**Search among crystals that contain zirconium for a crystal with a prescribed maximum zone-centre phonon frequency without LO shift**

We sought which of 11 crystals that contain zirconium has a maximum zone-centre phonon frequency without LO shift of 253 cm⁻¹, within 20 cm⁻¹, calculating the maximum zone-centre phonon frequency without LO shift one candidate at a time with r2SCAN in the unnamed plane-wave code. From earlier calculations, the mean nearest-neighbour distance is available for all candidates. These values are listed below.

```
candidate  structure  mean nearest-neighbour distance (Å)
Ba2ZrSnO6     P4/mmm                                 2.24
Zr2HfTiO8      I-42m                                 1.98
ZrNbC2         P-3m1                                 2.32
MgZrTiO5      Cmc2_1                                 1.95
Zr4Se3S        Pm-3m                                 2.71
Zr2RuB      P6_3/mmc                                 2.49
BaSrZr2O6       Imm2                                 2.20
ZrO2            Pbca                                 2.06
BaZrN2        P4/nmm                                 2.24
ZrVC2          P-6m2                                 2.13
ZrC        NiAs type                                 2.35
```

Since earlier results for crystals that contain zirconium show that a larger mean nearest-neighbour distance mostly goes with a lower maximum zone-centre phonon frequency without LO shift, the candidates are chosen with this in mind.

The first candidate is Ba2ZrSnO6, with a calculated maximum zone-centre phonon frequency without LO shift of 711 cm⁻¹. The value lies above the target, and the next candidate, Zr4Se3S, has a larger mean nearest-neighbour distance of 2.71 Å. It yields 231 cm⁻¹. Since the result falls short of the target, we moved to a smaller mean nearest-neighbour distance and calculated Zr2RuB (2.49 Å), obtaining 525 cm⁻¹. The search therefore concludes without finding a suitable crystal. According to the guiding rule and the values obtained so far, the mean nearest-neighbour distance of the wanted crystal should lie between 2.49 Å and 2.71 Å, but every untried candidate lies outside this window. The nearest value, 231 cm⁻¹, was found for Zr4Se3S.